Step by step: reaching a chosen strain normal to the plane in Ta3VC4 (P2_1/m) by changing the biaxial strain in the (001) plane

We want to find the biaxial strain in the (001) plane at which Ta3VC4 (P2_1/m) has a strain normal to the plane of 1.758 %, allowing 0.200 % either way. Each run is a calculation with PET-OMAD-S in UPET 0.3.1. Runs are available at -2, -1, +1 and +2 % and at no other settings.

Our starting point is -1 %, which gives 0.905 %. Our current value is too low. Because a crystal that is stretched in a plane usually gets thinner across it, the next run uses -2 %, and the result is 1.803 %. This is within the tolerance of the target, so the search ends here after two runs. An interpolation between the runs puts the exact target of 1.758 % at about -1.95 %.